# Picking a crystal from crystals of four elements to match a set band gap

The task is to pick from 17 crystals of four elements one whose band gap is 3.806 eV, to within 0.200 eV. I run SCAN+rVV10 calculations in VASP for one candidate after another. The structures used here had already been relaxed with HSE06. Known in advance is the mean atomic mass of each candidate, as follows.

\begin{tabular}{lrr}
\hline
candidate & structure & mean atomic mass (u) \\
\hline
Al2Ga3SbP4 & R3m & 50.9 \\
GaCd2CuS4 & I-42m & 60.8 \\
Li2HgSiSe4 & Ama2 & 69.8 \\
GaCd2AgS4 & I-42m & 66.3 \\
MgZn2CdS4 & I-42m & 49.5 \\
Li2HgSiSe4 & Aem2 & 69.8 \\
Li2HgSiSe4 & I-4 & 69.8 \\
Zn2BeTeSe2 & P3m1 & 70.9 \\
La2ScInO6 & C2/m & 53.4 \\
Zn4Si3GeO12 & R3 & 30.5 \\
Li2HgSiSe4 & I-42m & 69.8 \\
La2ScAlO6 & C2/m & 44.6 \\
GaCd2AuS4 & I-42m & 77.5 \\
Sr2ScBiO6 & R-3 & 52.5 \\
Zn4SiGe3O12 & R3 & 35.0 \\
Cs2AgBiCl6 & Fm-3m & 79.5 \\
BaSrBi2O6 & Cm & 73.9 \\
\hline
\end{tabular}

In earlier results for crystals of four elements, the band gap is mostly smaller when the mean atomic mass is higher. This tells me which candidate to try. My first choice is Li2HgSiSe4 (Aem2), which gives 2.033 eV. To bring the value up I need a lower mean atomic mass, so I calculate Al2Ga3SbP4 (50.9 u) and find 0.183 eV. The value for Al2Ga3SbP4 moved the wrong way. The mean atomic mass is clearly not the only thing that counts, and I continue. To bring the value up I need a lower mean atomic mass, so I calculate Zn4Si3GeO12 (30.5 u) and find 3.845 eV. Zn4Si3GeO12 gives 3.845 eV, which lies within the tolerance. So the answer is Zn4Si3GeO12, found in three runs.